The question here is which of 11 crystals that contain molybdenum has a density of 6.473 g/cm³, to within 0.300 g/cm³. I calculated the density of the candidates one after another with PBE, using GPAW 26.7.0.

I list below the mean atomic mass of each candidate, which is known in advance.

```
candidate   structure  mean atomic mass (u)
MoSiGe           Cmmm                    66
WMoN2           P-3m1                    77
Ga2MoB2          Imm2                    51
FeMo        CsCl type                    76
Ru2MoSi6         Immm                    52
TaWMo2P4           Cm                    85
NaLaMgMoO6      F-43m                    38
LaMnTlMoO6      F-43m                    59
NbWMo            Cmcm                   124
PtMo3           Pm-3n                   121
ZrMoN2           Pnnm                    54
```

The choice of candidates was guided by earlier results for crystals that contain molybdenum, in which a higher mean atomic mass was mostly accompanied by a higher density.

My first calculation was for NbWMo, giving 12.466 g/cm³. The result lies above the target, which calls for a lower mean atomic mass. I took LaMnTlMoO6, at 59 u, and its calculation gave 7.671 g/cm³. A linear estimate from the last two results places the target near a mean atomic mass of 43 u. The nearest remaining candidate is NaLaMgMoO6, with 38 u, which gave 5.146 g/cm³. Drawing a straight line through the two most recent points, I expect the target at a mean atomic mass of roughly 49 u. I therefore calculated Ga2MoB2, whose mean atomic mass of 51 u is the closest left, and obtained 6.682 g/cm³. This agrees with 6.473 g/cm³ within the tolerance, so no further candidates needed to be examined.